**Tuning the c-axis Drude plasma energy of CuPt (R-3m) through the strain along [0001] under uniaxial stress**

Our task concerns CuPt (R-3m). We look for the strain along [0001] under uniaxial stress at which its c-axis Drude plasma energy is 5.02 eV, within 0.03 eV. The calculations use PBEsol and run in the unnamed code. Keep in mind that only a few settings are available. They are 0, +1.5, +3 and +4.5 %.

The first run is at +1.5 %. It gives 5.24 eV.

We are too high. A single run cannot show the right direction. The second run, at +4.5 %, gives 5.68 eV.

Draw a straight line through the last two runs. It reaches the target at about 0.0 %. The nearest available setting is 0 %, which gives 5.03 eV.

The result at 0 % is 5.03 eV. That lies within the tolerance. The search ends here.

For reference, the following table collects all the runs in the order we made them.

| strain (%) | c-axis Drude plasma energy (eV) |
|---|---|
| 1.5 | 5.24 |
| 4.5 | 5.68 |
| 0 | 5.03 |